### Progress on screening crystals that contain germanium by density

Among 16 crystals that contain germanium, we are looking for a density of 5.06 g/cm³, within 0.40 g/cm³, calculating one candidate after another with PBEsol in GPAW 26.7.0. For guidance we have the mean atomic mass of all candidates, as follows:

```
candidate	structure	mean atomic mass (u)
BaGeO3	P6_3mc	51.6
ScGeSe2I	I-4m2	80.5
SiGe5N8	R-3m	35.9
Ni4SiGe	P-6m2	55.9
HfGeO4	I-4m2	52.5
GePb3C2	Cm	119.7
WGe	WC type	128.2
GeO2	P3_221	34.9
SiGeSnC3	Cm	42.6
HfSi3Ge2N8	Pm	37.1
SiGe2Pb	Cm	95.1
HgGeN2	P3m1	75.3
Au3Ge	Fm-3m	165.9
SiGeO4	P2_1/c	27.5
Si5Ge	Pmma	35.5
Mg2SiGeO6	Cm	24.5
```

For crystals that contain germanium, past results suggest that a higher density usually comes with a higher mean atomic mass. We pick candidates with that in mind.

The first candidate is GeO2, and it gives 4.24 g/cm³. That is too low, so we moved to a crystal with a higher mean atomic mass: SiGeSnC3, at 42.6 u. It gives 5.57 g/cm³. That is too high, so we moved to a crystal with a lower mean atomic mass: HfSi3Ge2N8, at 37.1 u. It gives 5.11 g/cm³. This is the one we were looking for, found after three runs.